Finding the pressure that gives NbSe2F (Amm2) a chosen lattice parameter a

Calculations with PBEsol in VASP are used to find the pressure at which the lattice parameter a of NbSe2F (Amm2) comes to 4.0095 Å, within 0.0050 Å. Only the settings 0, 2, 4, 6 and 8 GPa are available for runs.

The result of the first run, at 0 GPa, is 4.1144 Å. Here the value is too high, and pressure usually shortens the lattice parameters. This points to 2 GPa as the next setting, which yields 4.0648 Å. The last two results, joined by a straight line, reach the target at about 4.2 GPa. A run at 4 GPa, the nearest setting, gives 4.0319 Å. Drawing a straight line through the two latest points puts the target at roughly 5.4 GPa. At 6 GPa, the nearest available setting, the result is 4.0096 Å. This is close enough to the target to fall within the tolerance, and the search finishes with four runs.